## Finding the biaxial strain in the (001) plane that gives AlFeCo2 (Heusler) the wanted maximum zone-centre phonon frequency without LO shift

Using SevenNet-0 in SevenNet, we look for the biaxial strain in the (001) plane at which AlFeCo2 (Heusler) reaches a maximum zone-centre phonon frequency without LO shift of 322.65 cm⁻¹, allowing 0.80 cm⁻¹ either way. The available settings are -3, -2, -1 and 0 %, and no others can be run.

At −3 %, the first calculation gives 328.31 cm⁻¹. The first run already used the setting at one end of the range, and the result came out too high. That leaves only the settings on one side, so the next run uses −2 %, which gives 323.09 cm⁻¹. The target of 322.65 cm⁻¹ is met within the tolerance, and the search ends here.